## Screening films with (110) faces for a target band gap

Here we search for a band gap of 0.58 eV, within 0.05 eV, among 10 films with (110) faces. Candidates are calculated one at a time with LDA in CP2K. For each candidate, the mean nearest-neighbour distance is known from earlier calculations, as shown in the table.

```
candidate        crystal structure                     film  mean nearest-neighbour distance (Å)
BAs(110)               zinc blende                    5.1 Å                                2.022
TiO2(110)                 I4_1/amd                    4.0 Å                                1.812
GaCuTe2(110)                     –   8 Å, Te at the surface                                2.526
NiSi(110)                     Pmmn                   11.0 Å                                2.281
ZnO(110)               zinc blende                   11.3 Å                                1.915
SnSe(110)                rock salt                    8.4 Å                                2.741
ZrTiSi2Ge2(110)               F222                    4.3 Å                                2.524
InAs(110)              zinc blende                   10.8 Å                                2.606
Mn2As2O7(110)                 C2/m                    5.2 Å                                1.756
GeSn2(110)                       –  12 Å, Ge at the surface                                2.833
```

For films with (110) faces, a larger mean nearest-neighbour distance mostly goes with a smaller band gap, according to earlier results. This helps us decide which candidate to try.

1. The first candidate is GaCuTe2(110), and its band gap comes out as 0.87 eV.
2. Since we are above the target, we move to a larger mean nearest-neighbour distance and try SnSe(110), with a mean nearest-neighbour distance of 2.741 Å. This gives 0.56 eV.

We are within the tolerance now, so the search stops here with this crystal after two runs.